**Worked exercise: finding the strain along [010] under uniaxial stress that gives CsSnI2Cl (Pmmm) a chosen volume per atom**

Exercise: find the strain along [010] under uniaxial stress for which the volume per atom of CsSnI2Cl (Pmmm) equals 43.51 Å³ to within 0.02 Å³. We use PBE, as implemented in GPAW. Only the settings -1.5, -1, -0.5 and 0 % are available for the calculations.

A first calculation at 0 % yields 43.91 Å³. We have a value that is too high. It is known that stretching a crystal usually gives it more volume. That points the search toward -1 %. With -1 % we obtain 43.65 Å³. The linear estimate is -1.54 %. Of the available settings, -1.5 % is nearest. It yields 43.52 Å³. We are done. The setting -1.5 % gives 43.52 Å³, which meets the target of 43.51 Å³. In total we needed three runs.